### Searching crystals that contain calcium for a target volume per atom

The aim is to find, among 12 crystals that contain calcium, a crystal whose volume per atom is 37.3 Å³ within 0.8 Å³. Each candidate is calculated in turn with revTPSS in VASP.

The known mean atomic masses of the candidates are listed below.

\begin{tabular}{lrr}
\hline
candidate & structure & mean atomic mass (u) \\
\hline
Ca3Ga & Fm-3m & 47 \\
Ca2GeO4 & I4/mmm & 31 \\
Ca2PBr & P-6m2 & 48 \\
CaGe2 & Cmmm & 62 \\
CaH2 & fluorite & 14 \\
CsCaBr3 & cubic perovskite & 83 \\
BaCaRu2O6 & Amm2 & 48 \\
CaZn2As2 & P-3m1 & 64 \\
CaGe2 & CdI2 type & 62 \\
Ca2Ag2SbAs & Pmm2 & 82 \\
CaFeSO & Cmc2\_1 & 36 \\
Ca2Li2SbAs & Pmm2 & 48 \\
\hline
\end{tabular}

Earlier results for crystals that contain calcium show that those with a higher mean atomic mass mostly have a larger volume per atom, and this guides the choice.

1. CaZn2As2 comes first. Its volume per atom is 20.5 Å³.
2. That lies below the target. Choosing a higher mean atomic mass leads to CsCaBr3, at 83 u, which gives 37.7 Å³.

It is therefore the crystal that was sought, and no further candidates need checking.